To find a crystal with a net spin moment per atom of 1.04 μB, within 0.05 μB, among 13 crystals that contain palladium, we calculate the net spin moment per atom of the candidates one by one, with LDA (VWN) in FLEUR MaX-R8.1. The geometry of each crystal comes from an earlier relaxation with PBEsol. Before choosing, we list the density of states near the Fermi level of each candidate, which earlier calculations have already provided.

```
candidate           DOS within 0.2 eV of the Fermi level (states/eV per atom)
MnCoPdPt (P4mm)                                                         1.030
Gd2Pd2Pb (P4/mbm)                                                       0.640
FePd6Sb (P4/mmm)                                                        0.728
FeNi2Pd (P4/mmm)                                                        0.839
MnInPd2 (Heusler)                                                       0.491
InCoAgPd3 (P3m1)                                                        1.270
Fe2Ni3Pd3 (Pm)                                                          1.084
FeCo2Pd (Pmm2)                                                          0.961
Co2Ni3PdRu2 (Pmm2)                                                      1.693
Co2Pd5Pt (P4/mmm)                                                       1.536
FeNiPdPt (Pmmm)                                                         0.960
Co3Pd2RuSi3 (Amm2)                                                      1.004
FePd (P4/mmm)                                                           0.649
```

Earlier results for crystals that contain palladium show that those with a higher density of states near the Fermi level mostly have a smaller net spin moment per atom, and this guides the choice.

First we calculate Co3Pd2RuSi3 and obtain 0.00 μB.

Since the value is too low, we pick a candidate with a lower density of states near the Fermi level. That is MnInPd2, at 0.491 states/eV per atom, which yields 1.04 μB.

The search is complete after two runs, since this crystal meets the requirement.